# Which number of layers gives SnSeS (P3m1) the wanted band gap

The aim is to find the number of layers at which SnSeS (P3m1) has a band gap of 1.08 eV, to within 0.02 eV. Calculations use r2SCAN+rVV10 in VASP. Structures used here come from earlier relaxations with PBE+D3(BJ). The available runs cover 1, 2, 3 and 4 layers and no other settings.

At 3 layers, the first result is 0.91 eV.

The result falls short of the target. To find the direction, we run at 1 layer and obtain 1.19 eV.

The results at 1 layer and 3 layers bracket the target. A run at 2 layers, between the two, yields 1.08 eV.

That meets the target of 1.08 eV within the tolerance. The search ends after three runs.

All runs so far are collected below in the order they were carried out.

| layers | band gap (eV) |
|---|---|
| 3 | 0.91 |
| 1 | 1.19 |
| 2 | 1.08 |